Matching a target mean nearest-neighbour distance among crystals of space group C2/c

Which of 11 crystals of space group C2/c has a mean nearest-neighbour distance of 2.37 Å, within 0.03 Å? The mean nearest-neighbour distance is calculated with PET-OMat-S+D3(BJ) in UPET 0.3.1, one candidate at a time. The table below gives the known mean atomic mass of each candidate.

| candidate | mean atomic mass (u) |
|---|---|
| TiIrBr6 | 90 |
| NaGaSi2O6 | 24 |
| Sc2InN3 | 41 |
| CI4 | 104 |
| CBr4 | 66 |
| CaPb2O5 | 67 |
| HfCl4 | 64 |
| CF4 | 18 |
| GeSe2 | 77 |
| Ta2O5 | 63 |
| CCl4 | 31 |

For crystals of space group C2/c, earlier results suggest that mean atomic mass and mean nearest-neighbour distance rise together: a higher mean atomic mass usually means a larger mean nearest-neighbour distance. This is how the candidates are chosen.

The search begins with CaPb2O5, whose mean nearest-neighbour distance is 2.12 Å.

That is below the target, so the next candidate has a higher mean atomic mass: TiIrBr6, at 90 u. It gives 2.51 Å.

From the last two results, a straight line meets the target at a mean atomic mass of roughly 82 u. Among those left, GeSe2 is nearest with 77 u, and its result is 2.40 Å.

The result is within the tolerance. This is the crystal we were searching for.